The aim was to find the biaxial strain in the (001) plane for which the density of Ge2SnN4 (Imma) equals 6.95 g/cm³ to within 0.01 g/cm³. To this end, PET-MAD-S 1.6 calculations were run with UPET 0.3.1. No runs can be carried out except at -0.75, 0, +0.75 and +1.5 %.

At 0 %, a value of 6.89 g/cm³ was obtained in the first run.
A value that is too low has been obtained up to this point. Since stretching a crystal usually lowers its density, the setting -0.75 % is selected next, and the result is 6.95 g/cm³.
The tolerance is met, and the search is concluded with two runs in total.